Which of 11 crystals of space group R3m has a mean nearest-neighbour distance of 2.3901 Å, within 0.0100 Å? To answer this, the mean nearest-neighbour distance is calculated with PET-OMat-S in UPET 0.3.1 for one candidate after another. Each candidate's mean atomic mass is already available and is shown in the table below.

```
candidate    mean atomic mass (u)
Ni2PdPt                       105
Cd3Hg2Se3S2                   104
In2BiP                        117
GaIn4As4P                      86
Si7Ge2Pb                       55
HfTaNb2C4                      74
Al3GaInP5                      42
TiVMoC2                        44
Si3Sn2                         64
MgSe                           52
Al4SbAsP2                      46
```

The selection is guided by a trend seen in earlier results for crystals of space group R3m: a higher mean atomic mass mostly comes with a larger mean nearest-neighbour distance. The search begins with MgSe. Its mean nearest-neighbour distance is 2.5957 Å. The result is above the target. We therefore move to a crystal with a lower mean atomic mass, namely Al3GaInP5 (42 u), which gives 2.3955 Å. That value is close enough to 2.3901 Å, so this crystal is the one sought, found after two runs.